### Finding a target density for TaCuS3 (Pnma) by varying the biaxial strain in the (001) plane

Our question is simple to state: what biaxial strain in the (001) plane brings the density of TaCuS3 (Pnma) to 5.632 g/cm³, to within 0.007 g/cm³? Calculations with r2SCAN in VASP will tell us. Runs are available at 0, +0.5, +1 and +1.5 % and at no other settings.

We start at +0.5 % and get 5.649 g/cm³. The value so far is too high. We know that stretching a crystal usually lowers its density, so the next setting to try is +1 %. It gives 5.616 g/cm³. None of the available settings gives a result within the tolerance. The target of 5.632 g/cm³ falls between the results for +0.5 % and +1 %, which are neighbours. The closest is +1 %, with 5.616 g/cm³. Linear interpolation between the two results suggests the target would be met at about +0.76 %.